Selecting from crystals of three elements by shear modulus

Among 9 crystals of three elements, which one has a shear modulus of 92 GPa (within 3 GPa)? We compute candidates singly with SevenNet-l3i5 in SevenNet. For each candidate, the table gives the mean nearest-neighbour distance known from earlier calculations.

| candidate | structure | mean nearest-neighbour distance (Å) |
|---|---|---|
| CaMg2Bi2 | P-3m1 | 3.02 |
| ZnCd2S3 | I-4m2 | 2.47 |
| Y4As2S3 | P-6m2 | 2.76 |
| Si5Ge6Sn | Cm | 2.44 |
| KInSe2 | R-3m | 2.95 |
| FeCoB2 | P2_1/m | 1.95 |
| ZrTaN2 | P-6 | 2.18 |
| GaBiO3 | P6_3/mmc | 2.04 |
| GaInP2 | P3m1 | 2.44 |

Earlier results for crystals of three elements show that those with a larger mean nearest-neighbour distance mostly have a lower shear modulus. We use this to guide the choice.

GaBiO3 comes first. Its shear modulus is 45 GPa.

The value lies below the target, so the next candidate has a smaller mean nearest-neighbour distance: FeCoB2 at 1.95 Å, giving 93 GPa.

This meets the target 92 GPa, so this crystal is the one we look for. The search ends after two runs.